Sought: a crystal among 14 crystals that contain aluminium whose formation energy is -0.6545 eV/atom, within 0.0700 eV/atom. The formation energy is obtained with LDA in SIESTA, for one candidate at a time. For each candidate, the mean nearest-neighbour distance had already been calculated. These values are collected in the table below.

| candidate | mean nearest-neighbour distance (Å) |
|---|---|
| AlInO3 (R3m) | 1.923 |
| Hf4AlN3 (P6_3/mmc) | 2.298 |
| ZrTaAlC (P-6m2) | 2.364 |
| AlN (WC type) | 2.060 |
| AlGa5Sb4As2 (Cm) | 2.524 |
| AlGaAu (half-Heusler) | 2.597 |
| Al2Ga2InSb5 (Cm) | 2.658 |
| Al2CoCu (Cmme) | 2.454 |
| Al5CuAu4 (P-6m2) | 2.640 |
| AlGaIn2As4 (R3m) | 2.505 |
| Zr2AlSi2 (Immm) | 2.549 |
| Al3Ga3As5N (Pmm2) | 2.344 |
| Al2PN (R3m) | 2.017 |
| Al2BiSb (P4mm) | 2.788 |

In the earlier results for crystals that contain aluminium, the formation energy was mostly higher for crystals whose mean nearest-neighbour distance is larger. This trend guided the order in which candidates were examined.

1. The search begins with Al2CoCu, which gives -0.4620 eV/atom.
2. Since the value is too high, a candidate with a smaller mean nearest-neighbour distance is chosen. ZrTaAlC (2.364 Å) gives -0.6788 eV/atom.

The target of -0.6545 eV/atom is matched within the tolerance by this crystal, and the search was closed after two runs.